Target maximum zone-centre phonon frequency without LO shift search in crystals that contain tungsten

Goal: among 11 crystals that contain tungsten, find one with a maximum zone-centre phonon frequency without LO shift of 738.0 cm⁻¹ within 20.0 cm⁻¹. Each candidate is calculated in turn with PBEsol using the unnamed plane-wave code.

Listed below is the mean nearest-neighbour distance for each candidate, taken from earlier calculations.

| candidate | structure | mean nearest-neighbour distance (Å) |
|---|---|---|
| W2Mo3 | Fmmm | 2.7141 |
| InRu2W | Heusler | 2.7081 |
| NbW2CN2 | P3m1 | 2.1700 |
| WO2 | P4_2/mnm | 1.9647 |
| Ta2NbAl12W | Pmmm | 2.6946 |
| WPbS4 | I4_1/a | 2.3224 |
| TaNbW2 | Heusler | 2.7766 |
| Rb3W2Cl9 | P6_3/mmc | 2.6222 |
| Ta3Al2W3 | R32 | 2.5946 |
| W2MoSi6 | C2/m | 2.5909 |
| Ta2W3C5 | P-6m2 | 2.1964 |

For crystals that contain tungsten, a larger mean nearest-neighbour distance has mostly gone with a lower maximum zone-centre phonon frequency without LO shift in earlier results. The choice is guided by that.

The first candidate is WPbS4, and its maximum zone-centre phonon frequency without LO shift comes out as 467.7 cm⁻¹. With the value too low, WO2 is tried next for its smaller mean nearest-neighbour distance of 1.9647 Å. Result: 741.7 cm⁻¹. The search ends here, after two runs: this crystal meets the target, 738.0 cm⁻¹.